**Finding a target volume per atom among crystals that contain sodium**

This page records a search among 14 crystals that contain sodium for a volume per atom of 12.06 Å³, within 0.60 Å³. Each candidate is calculated in turn with PBE in VASP.

Known values of mean atomic mass for all candidates are given in the following table.

| candidate | structure | mean atomic mass (u) |
|---|---|---|
| NaHF2 | R-3m | 15.50 |
| NaCaAlAs2 | Pmmm | 47.98 |
| Na2MoSe4 | P-62m | 65.40 |
| Na4RuO4 | I4/m | 28.56 |
| Na2SeO | P-6m2 | 35.24 |
| K2NaYF6 | Fm-3m | 30.41 |
| K2Na2Pb2P3N | Fmm2 | 64.55 |
| Na4Hg2SbAs | Amm2 | 86.23 |
| NaPSe2 | C2/m | 52.98 |
| Na6MnAs3P | P6_3mc | 40.78 |
| Na6MnP4 | P6_3mc | 28.80 |
| NaBr | rock salt | 51.45 |
| Na2TaNbS6 | R3 | 51.22 |
| NaSb | P4/mmm | 72.38 |

Previous calculations on crystals that contain sodium mostly show a larger volume per atom for those with a higher mean atomic mass. The search was guided accordingly. The search is started with NaPSe2. Its volume per atom is found to be 28.17 Å³. Too high a value is found, so the search moves to a lower mean atomic mass. For NaHF2, with 15.50 u, 12.40 Å³ is obtained. The target of 12.06 Å³ is met within the tolerance, so this crystal is the one that was looked for.